At which biaxial strain in the (0001) plane does the mean nearest-neighbour distance of BaCd2P2 (P-3m1) come to 2.8427 Å, within 0.0020 Å? This is determined below with PET-OMat-S in UPET 0.3.1. The settings considered here are restricted to -0.8, 0, +0.8 and +1.6 %.

At 0 %, a value of 2.8103 Å is obtained.

It is known that stretching a crystal usually moves its atoms apart. With the current value too low, the calculation was therefore repeated at +0.8 %, which yielded 2.8264 Å.

A straight line through the last two runs reaches the target at about +1.61 %. The nearest available setting, +1.6 %, gives 2.8426 Å.

This lies within the tolerance, and the search was concluded after three runs.

A complete list of the runs, arranged chronologically, is given in the following table.

```
strain (%)	mean nearest-neighbour distance (Å)
0	2.8103
0.8	2.8264
1.6	2.8426
```